### A target density sought across crystals of space group P-43m

The aim is to identify, among 12 crystals of space group P-43m, a crystal whose density is 4.5 g/cm³ to within 0.3 g/cm³. Candidates are calculated one after another with PBEsol using VASP. Listed below is the mean atomic mass of each candidate, which is known beforehand.

| candidate | mean atomic mass (u) |
|---|---|
| Mg4Ag4BiSb3 | 91.91 |
| CuAg3I4 | 111.84 |
| Al4Sb3N | 60.90 |
| Ti4H7F | 18.13 |
| Mg4MoN4 | 27.69 |
| In4AsP3 | 78.39 |
| W4GeC3 | 105.50 |
| HfTlCu3Se4 | 98.82 |
| Ga4P3N | 48.23 |
| MgZn3S4 | 43.59 |
| Ta4Fe4BiSb3 | 126.79 |
| NaAg3I4 | 106.78 |

The choice of candidate is guided by earlier results for crystals of space group P-43m: where the mean atomic mass is higher, the density is mostly higher as well. Calculated first, MgZn3S4 has a density of 3.6 g/cm³. Too low, so the search moves to a higher mean atomic mass. Al4Sb3N, with 60.90 u, gives 4.4 g/cm³. This crystal is the one that was sought, and the search ends here.